# Solving for biaxial strain in the (0001) plane: the strain normal to the plane of In3SbP2 (P3m1)

Which biaxial strain in the (0001) plane yields a strain normal to the plane of 0.6 % (within 0.1 %) for In3SbP2 (P3m1)? We answer with PBEsol calculations in VASP 6.6.1. Runs are possible at -2, -1, +1 and +2 %, and at no other setting.

A first run at +2 % returns −1.2 %. The current result is too low. We use the fact that a crystal that is stretched in a plane usually gets thinner across it and choose +1 % as the next setting. This run gives −0.6 %. The last two runs, joined by a straight line, reach the target near −1.0 %. The run at −1 %, the nearest setting, returns 0.6 %. That is close enough to the target 0.6 %, and the search ends. It takes three runs in total.